Among 8 crystals of space group P4/nmm that contain palladium, we look for a crystal whose maximum zone-centre phonon frequency without LO shift equals 186.5 cm⁻¹ within 7.0 cm⁻¹. Each candidate is calculated in turn with MACE-MPA-0 in MACE 0.3.16.

Earlier calculations provide the mean nearest-neighbour distance for every candidate, as the following table shows.

```json
[
  {"candidate": "PdSiGe", "mean nearest-neighbour distance (Å)": 2.57},
  {"candidate": "TiPdSi", "mean nearest-neighbour distance (Å)": 2.59},
  {"candidate": "Pd2PtIrGe2", "mean nearest-neighbour distance (Å)": 2.45},
  {"candidate": "PdIrGe", "mean nearest-neighbour distance (Å)": 2.43},
  {"candidate": "PdRuGe", "mean nearest-neighbour distance (Å)": 2.46},
  {"candidate": "VPdSi", "mean nearest-neighbour distance (Å)": 2.51},
  {"candidate": "EuAgPdAs2", "mean nearest-neighbour distance (Å)": 2.72},
  {"candidate": "LaPdBiSb", "mean nearest-neighbour distance (Å)": 3.02}
]
```

We rely on earlier results for crystals of space group P4/nmm that contain palladium, in which a larger mean nearest-neighbour distance mostly accompanies a lower maximum zone-centre phonon frequency without LO shift, to select among the candidates. We start with VPdSi, whose maximum zone-centre phonon frequency without LO shift comes out at 402.9 cm⁻¹. Since the result is too high, the next candidate has a larger mean nearest-neighbour distance. For EuAgPdAs2 (2.72 Å), we obtain 195.8 cm⁻¹. This is too high, so we turn to a crystal with a larger mean nearest-neighbour distance: LaPdBiSb, with 3.02 Å, gives 133.3 cm⁻¹. Search terminated without result. From the results so far and the search rule, the sought crystal should have a mean nearest-neighbour distance between 2.72 Å and 3.02 Å. None of the untried candidates falls in this interval. Closest value obtained: 195.8 cm⁻¹, for EuAgPdAs2.